Which biaxial strain in the (001) plane brings the volume per atom of NbAlO4 (Pbcn) to 10.53 Å³? We accept results within 0.03 Å³. Each run is done with SevenNet 0.13.0 at the SevenNet-0 level. Only the settings -2.4, -1.2, 0, +1.2 and +2.4 % are available for runs.

Starting point: +2.4 %. This gives 10.65 Å³. The last result is too high. The relevant physics is that stretching a crystal usually gives it more volume. 0 % lies on the side this suggests. Its result is 10.39 Å³. Drawing a straight line through the last two results gives about +1.3 %. The next run is at +1.2 %, the nearest option. The result is 10.52 Å³. This matches 10.53 Å³ within the tolerance. No further runs are needed.

Below is a record of each run. The first row is the first run made.

```
strain (%)	volume per atom (Å³)
2.4	10.65
0	10.39
1.2	10.52
```